This section seeks the strain along [11-20] under uniaxial stress at which ScZnInO4 (R3m) attains a volume per atom of 12.452 Å³, to within 0.004 Å³, using PBEsol as implemented in the unnamed code. Calculations are available only at -2.4, -1.6, -0.8 and 0 %, so the answer can be given only in terms of these settings.

The first setting tried is 0 %, which gives 12.537 Å³. It is established that stretching a crystal usually gives it more volume. As the value found up to this point is too high, the search continued at −0.8 %, where the calculation gave 12.511 Å³. From a straight line through the last two results, the target should be reached at about −2.62 %, and the run at the nearest available setting, −2.4 %, yields 12.454 Å³. The result is thus within the tolerance, which concludes the search after three runs.